The question is at which biaxial strain in the (0001) plane the in-plane stress of AlGa5N6 (P3m1) reaches −10.744 GPa, to within 1.000 GPa. Calculations with VASP at the PBEsol level are used to answer it. Calculations are, however, available only at -2.4, -1.2, +1.2 and +2.4 %, so the answer must be drawn from these settings alone.

A first calculation at −1.2 % produces −5.455 GPa.

−2.4 % is the setting taken next. The reasoning is straightforward: the value is at present too high, and more stretching needs more tensile stress. At −2.4 % the calculation gives −11.370 GPa.

The search ends at −2.4 %, which gives −11.370 GPa and thus meets the target of −10.744 GPa. It required two runs.